### Picking one of the crystals with the Heusler structure that contain tungsten by its elastic constant C11

We search 9 crystals with the Heusler structure that contain tungsten for an elastic constant C11 of 364.75 GPa, allowing 6.00 GPa either way. One candidate at a time, the elastic constant C11 is calculated with PET-MAD-S 1.6 in UPET. The table below gives the formation energy for each candidate, taken from earlier calculations.

| candidate | formation energy (eV/atom) |
|---|---|
| RuWGe2 | 0.20 |
| TaWMo2 | -0.13 |
| IrWGe2 | 0.21 |
| AgRu2W | 0.29 |
| TaNb2W | -0.02 |
| Ti2TaW | 0.07 |
| RuWMo2 | 0.19 |
| PtWGe2 | 0.21 |
| NbWMo2 | -0.09 |

For crystals with the Heusler structure that contain tungsten, earlier results point to a simple trend: the formation energy and the elastic constant C11 tend to rise together, so a higher formation energy mostly means a higher elastic constant C11. That trend guides our choice. Our first calculation is for TaNb2W, with a result of 191.15 GPa. The value lies below the target, so we turn to AgRu2W, whose formation energy of 0.29 eV/atom is higher. It comes out at 367.57 GPa. AgRu2W comes out at 367.57 GPa, which meets the target, so we can stop here after two runs.